The pressure at which Al2GaN3 (P4/nmm) attains a specified band gap

The aim is to find the pressure at which Al2GaN3 (P4/nmm) attains a band gap of 4.103 eV (tolerance 0.030 eV). Calculations with HSE06 in VASP 6.6.1 are used to answer this. The geometries were not optimised in these runs but taken from relaxations performed with r2SCAN. Only the settings 0, 5, 10 and 20 GPa are accessible to the calculations.

The first run, at 0 GPa, gives 3.773 eV. An extreme setting was used for the first run, and the resulting value fell short of the target. The remaining settings all lie on one side of it. Of these, 5 GPa came next and gave 3.941 eV. The straight line through the previous two results meets the target at about 9.8 GPa. Taking the nearest available setting, 10 GPa, the value obtained is 4.097 eV. The value is sufficiently close to the target of 4.103 eV, and the search is complete after three runs.